Search over strain along [0001] under uniaxial stress for a target volume per atom in BaCO3 (R3m)

For BaCO3 (R3m), the strain along [0001] under uniaxial stress was sought at which the volume per atom equalled 14.992 Å³ to within 0.020 Å³. All runs used PBEsol in Quantum ESPRESSO. Only the settings 0, +1.5, +3 and +4.5 % were available for runs.

A first calculation at 0 % returned 14.745 Å³. It was known that stretching a crystal usually gives it more volume. As the current value was too low, the search moved to +3 %, which gave 14.996 Å³. This was within the tolerance, and the search ended after two runs. By interpolating between the runs, 14.992 Å³ itself corresponded to roughly +2.95 %.